The question here is which of 11 crystals of space group P6_3/mmc has a density of 2.9 g/cm³, within 0.3 g/cm³. The density is calculated with r2SCAN in VASP, one candidate at a time. Before the search, we already know the mean atomic mass of each candidate, as listed below.

| candidate | mean atomic mass (u) |
|---|---|
| BiTe | 168.3 |
| Ti2O | 37.2 |
| CsScCl3 | 56.8 |
| LiCl | 21.2 |
| N | 14.0 |
| CsH | 67.0 |
| H | 1.0 |
| Zn | 65.4 |
| SiGe | 50.4 |
| Al | 27.0 |
| SrTl2 | 165.5 |

Earlier results for crystals of space group P6_3/mmc show that those with a higher mean atomic mass mostly have a higher density. This guides the choice of the next candidate.

We start with SiGe. Its density is 4.0 g/cm³. The result lies above the target, so the search moves to a lower mean atomic mass. Al, at 27.0 u, gives 2.8 g/cm³. This crystal meets the target of 2.9 g/cm³, and the search stops after two runs.